We look for the share of Se replaced by Te at which Sn2Se3S (P2/m) has a density of 5.65 g/cm³, within 0.04 g/cm³, using PBE+D3(BJ) calculations in VASP. Calculations are available only at the following settings: 0, 16.7, 66.7, 83.3 and 100 %.

Starting at 16.7 %, the run gives 5.75 g/cm³. This is too high, and one run does not show which way to go. A second run at 66.7 % gives 6.06 g/cm³. Drawing a straight line through the last two results puts the target near 1 %. At the nearest setting, 0 %, the result is 5.63 g/cm³. The result is close enough to the target of 5.65 g/cm³, and the search stops here.